Dependence of the volume per atom of Al2CuO4 (Imma) on strain along [100] under uniaxial stress

For Al2CuO4 (Imma), the strain along [100] under uniaxial stress is adjusted until the calculated volume per atom lies within 0.01 Å³ of 9.37 Å³. All runs use PBEsol in Quantum ESPRESSO 7.5. Calculations are available only at the following settings: -3, -2, -1 and 0 %.

The first run, at 0 %, gives 9.45 Å³.

The current result is too high, and stretching a crystal usually gives it more volume. The search therefore moves to -1 %. Result: 9.41 Å³.

A straight line through the two most recent runs puts the target at roughly -2.0 %. The next run uses -2 %, the closest possible setting, and yields 9.37 Å³.

The deviation from 9.37 Å³ is within the tolerance. The search is complete after three runs.

The runs are summarized in the following table, in chronological order.

| strain (%) | volume per atom (Å³) |
|---|---|
| 0 | 9.45 |
| -1 | 9.41 |
| -2 | 9.37 |